# The strain normal to the plane of Zr2Hf3N5 (Immm) as a function of biaxial strain in the (100) plane, and where it meets the target

We want to find the biaxial strain in the (100) plane at which Zr2Hf3N5 (Immm) has a strain normal to the plane of -1.23 %, within 0.10 %. The runs are done with r2SCAN, using VASP. The calculations are limited to a fixed set of settings, namely -2, -1, +1 and +2 %, and no values in between are available.

The first run, at +1 %, gives -0.69 %. The value so far is too high. Since a crystal that is stretched in a plane usually gets thinner across it, the next setting should lie on the side this indicates, and so we take +2 %, which gives -1.30 %. That lies within the tolerance of the target, so the search ends here.